**Screening crystals that contain zirconium by density**

I searched 12 crystals that contain zirconium for a density of 5.663 g/cm³, allowing 0.100 g/cm³. The calculations were made with r2SCAN+rVV10 in the unnamed code, one candidate after another.

The table below lists the mean atomic mass of each candidate, which was known beforehand:

```
candidate           mean atomic mass (u)
ZrTa6C7 (Immm)                     90.07
Y2ZrSiO7 (Cm)                      37.19
Ba4SrZr5O15 (Cmmm)                 53.32
ZrTiSnPbO6 (R3m)                   56.10
ZrC (NiAs type)                    51.62
Ba2ZrTiO6 (Fm-3m)                  50.97
ZrNbF6 (Fm-3m)                     37.26
ZrV2CN2 (Imm2)                     38.86
Sr2ZrNbO6 (P4/mmm)                 45.54
MgZrGe2O5 (P3m1)                   37.86
ZrCuGe2 (P4/nmm)                   75.01
ZrTe5 (Cmcm)                      121.54
```

To choose the next candidate, I relied on earlier results for crystals that contain zirconium: those with a higher mean atomic mass mostly show a higher density.

I began with ZrNbF6, whose density came out as 3.469 g/cm³. Since this falls short of the target, I turned to a crystal with a higher mean atomic mass, namely ZrTiSnPbO6 (56.10 u), and obtained 6.959 g/cm³. Joining the last two results by a straight line suggests a mean atomic mass of about 49.10 u. I took Ba2ZrTiO6 (50.97 u), the nearest of those left, and obtained 6.215 g/cm³. A linear estimate from the last two results gives a mean atomic mass of about 47.16 u. The closest remaining candidate is Sr2ZrNbO6, with 45.54 u, which gave 5.553 g/cm³. I regret that the search ended without finding a crystal that meets the requirement. By the rule that guided it and by the results obtained, the mean atomic mass of the wanted crystal should fall between 45.54 u and 50.97 u. No untried candidate lies in that interval. Of all the crystals computed, Sr2ZrNbO6 came closest, with 5.553 g/cm³.